This search looks among 9 crystals that contain bismuth for one whose bulk modulus equals 38 GPa, within 5 GPa. Candidates are calculated one after the other with MACE-MPA-0 in MACE. For each candidate, the formation energy is already known from previous calculations and is listed below.

| candidate | structure | formation energy (eV/atom) |
|---|---|---|
| NaRu2BiO6 | P4/mmm | −1.16 |
| ScAl2BiO6 | P-3m1 | −2.73 |
| CeCu2BiSe2O2 | P4mm | −1.37 |
| CaBi2O6 | P4_2/mnm | −1.49 |
| AlGaBi2 | Pmc2_1 | 0.04 |
| Cr3Fe3Bi2 | P-6m2 | 0.43 |
| CuGeBiSe | R3m | −0.05 |
| Sc3BiO6 | R3 | −3.06 |
| KSn2BiO6 | C2/m | −1.57 |

Previous results for crystals that contain bismuth point to a common trend, in which candidates with a higher formation energy mostly have a lower bulk modulus. This trend is used to pick the next candidate. The first calculation is for CaBi2O6. Its bulk modulus comes out as 95 GPa. Because the value is too high, the search turns to CuGeBiSe, which has a higher formation energy (−0.05 eV/atom). The calculation gives 47 GPa. By a straight line through the two latest results, the target lies near a formation energy of 0.22 eV/atom. So next is AlGaBi2, at 0.04 eV/atom: 44 GPa. The last result exceeds the target, so Cr3Fe3Bi2 is calculated next, with a higher formation energy of 0.43 eV/atom. It gives 38 GPa. With this result inside the tolerance, the crystal is identified, and the workflow stops after four runs.